# Search over biaxial strain in the (010) plane for the target mean nearest-neighbour distance of Ni3PdGe4 (Pm)

This search looks for the biaxial strain in the (010) plane at which the mean nearest-neighbour distance of Ni3PdGe4 (Pm) comes to 2.3445 Å, within 0.0004 Å, using LDA in SIESTA 5.4.2. For this question, the workflow performs runs at -2.4, -1.6, -0.8 and 0 % and at no intermediate setting.

The search begins at 0 %, with a result of 2.3532 Å.

The value so far is too high. Since stretching a crystal usually moves its atoms apart, the search moves to −0.8 %, which gives 2.3500 Å.

A straight line through the two latest results meets the target near −2.17 %, so the next run uses −2.4 % and returns 2.3444 Å.

The result matches the target of 2.3445 Å within the tolerance, and the search stops after three runs.

For reference, the following table lists the runs described above in chronological order.

```
strain (%)  mean nearest-neighbour distance (Å)
0                                        2.3532
−0.8                                     2.3500
−2.4                                     2.3444
```